The question taken up next concerns Nb2O5 (Pmmn): which strain along [001] under uniaxial stress gives it a minimum direct gap of 2.84 eV, to within 0.02 eV? It is settled by calculations with PBEsol in VASP. Calculations are available at -2, -1, 0, +1 and +2 % and at no other settings.

The search opens with a run at -1 %, which gives 2.71 eV.

This is too low. Since a single run does not show in which direction to move, a second run is made at +1 %. It gives 2.95 eV.

A linear estimate from the last two results puts the target near +0.1 %. The closest setting that can be used is 0 %, where the result is 2.83 eV.

With this result inside the tolerance, the search stops here, having taken three runs.

The complete sequence of runs, as carried out, is summarised in the following table.

```
strain (%)  minimum direct gap (eV)
-1                             2.71
1                              2.95
0                              2.83
```